Aim: to find the isotropic strain at which the volume per atom of AgBr (rock salt) reaches 24.11 Å³, within 0.20 Å³. Method: PBE calculations in the unnamed code. The protocol allows calculations at -3.71, -0.93, 0 and +2.95 % and at no intermediate or further settings.

An initial run at 0 % returns 24.91 Å³.

At this stage the result is too high, and a stretched lattice has more volume per atom. Setting -3.71 % is therefore run next. It gives 22.24 Å³.

A straight line through the last two runs reaches the target at about -1.11 %. The nearest available setting is -0.93 %, which gives 24.22 Å³.

With this result inside the tolerance, the search is concluded.